**Searching crystals that contain sulfur for a chosen refractive index**

One by one, 10 crystals that contain sulfur are calculated with PBEsol in the unnamed plane-wave code, with the goal of finding a refractive index of 2.10 within 0.02. Earlier calculations provide the band gap for all of the candidates, summarised in the table that follows.

| candidate | structure | band gap (eV) |
|---|---|---|
| Na2Al2SeS3 | C2 | 3.23 |
| Li2BeSnS4 | I-4 | 2.49 |
| BaSnS2 | P2_1/c | 1.61 |
| Mg2SeS | R3m | 2.65 |
| Li2CdGeS4 | Pmn2_1 | 2.28 |
| Mg4TeS3 | Pm | 1.98 |
| GeS2 | I-42d | 2.37 |
| Mg3TeSeS | P3m1 | 1.32 |
| Ge3SnS8 | C2 | 2.04 |
| GeSn3Se2S6 | P1 | 1.61 |

Within crystals that contain sulfur, earlier results link a larger band gap to a lower refractive index in most cases, which offers a guide for the search.

For GeSn3Se2S6, the first candidate, the calculated refractive index is 2.53. Since the value is too high, we move to a crystal with a larger band gap, namely Li2BeSnS4 at 2.49 eV. Its result is 2.30. Being above the target, this result leads us to Na2Al2SeS3, which has a larger band gap of 3.23 eV. The calculation returns 2.08. That crystal meets the target within the tolerance, so the search concludes here, having taken three runs.